# Searching crystals of space group I-42m for a given Young's modulus

We have 10 crystals of space group I-42m and want the one whose Young's modulus is 46.55 GPa, give or take 2.00 GPa. Using PBEsol in the unnamed plane-wave code, we compute the Young's modulus candidate by candidate. The table lists the mean nearest-neighbour distance of each candidate, as known from earlier calculations.

<table>
<tr><th>candidate</th><th>mean nearest-neighbour distance (Å)</th></tr>
<tr><td>CdAg2GeTe4</td><td>2.6798</td></tr>
<tr><td>CdAg2GeSe4</td><td>2.4789</td></tr>
<tr><td>Zn2AlAgO4</td><td>1.8914</td></tr>
<tr><td>Li2HgSiTe4</td><td>2.6025</td></tr>
<tr><td>KNa2AsO4</td><td>1.9905</td></tr>
<tr><td>CdAg2SiSe4</td><td>2.4196</td></tr>
<tr><td>Zn4TeSe2S</td><td>2.3957</td></tr>
<tr><td>TlCd2AgSe4</td><td>2.6189</td></tr>
<tr><td>CdAg2SiTe4</td><td>2.6264</td></tr>
<tr><td>CdAg2SnTe4</td><td>2.7522</td></tr>
</table>

For crystals of space group I-42m, earlier results suggest a simple rule: a larger mean nearest-neighbour distance mostly means a lower Young's modulus. We follow it here.

The first candidate is Li2HgSiTe4, and its Young's modulus comes out as 26.99 GPa. That is too low, so next we take a crystal with a smaller mean nearest-neighbour distance: CdAg2SiSe4, whose mean nearest-neighbour distance is 2.4196 Å. It gives 42.59 GPa. A linear estimate from the last two results points to a mean nearest-neighbour distance of roughly 2.3732 Å. The closest remaining candidate is Zn4TeSe2S, at 2.3957 Å, which gives 75.07 GPa. Let's close this search. Our rule and the runs so far tell us the right crystal should sit between 2.3957 Å and 2.4196 Å in mean nearest-neighbour distance. There is no remaining candidate in that interval. Of everything we computed, CdAg2SiSe4 came closest, with 42.59 GPa.